### Looking through crystals that contain silicon for the band gap we are after

Among 9 crystals that contain silicon, which one has a band gap close to 4.363 eV? We accept anything within 0.300 eV. Each run is a GLLB-SC calculation in GPAW 26.7.0. The geometries were fixed in advance. They had been relaxed with PBEsol.

Each candidate comes with a known mean atomic mass. The table shows these values.

```json
[
  {"candidate": "Si3GeSn2", "structure": "Imm2", "mean atomic mass (u)": 65.7},
  {"candidate": "Si4GeSn", "structure": "C222_1", "mean atomic mass (u)": 50.6},
  {"candidate": "SnSiO4", "structure": "Cmmm", "mean atomic mass (u)": 35.1},
  {"candidate": "Ge2SiN4", "structure": "P2_1/m", "mean atomic mass (u)": 32.8},
  {"candidate": "Si3N4", "structure": "P31c", "mean atomic mass (u)": 20.0},
  {"candidate": "YScSi2O7", "structure": "C2", "mean atomic mass (u)": 27.5},
  {"candidate": "MgSiP2", "structure": "Pna2_1", "mean atomic mass (u)": 28.6},
  {"candidate": "MgSiO3", "structure": "R-3", "mean atomic mass (u)": 20.1},
  {"candidate": "SiGe", "structure": "Imm2", "mean atomic mass (u)": 50.4}
]
```

Here is a rule of thumb for crystals that contain silicon. When the mean atomic mass is higher, the band gap is mostly smaller. Earlier results support this, and we use it to choose.

The first candidate is Si3N4. Its band gap comes out at 7.372 eV. That is too high. So we want a crystal whose mean atomic mass is higher. We take Ge2SiN4, with a mean atomic mass of 32.8 u. It gives 4.678 eV. The last two results define a straight line. That line reaches the target near a mean atomic mass of 34.3 u. So we take SnSiO4, at 35.1 u, and get 4.488 eV. This is close enough to 4.363 eV. So this crystal is the one we wanted.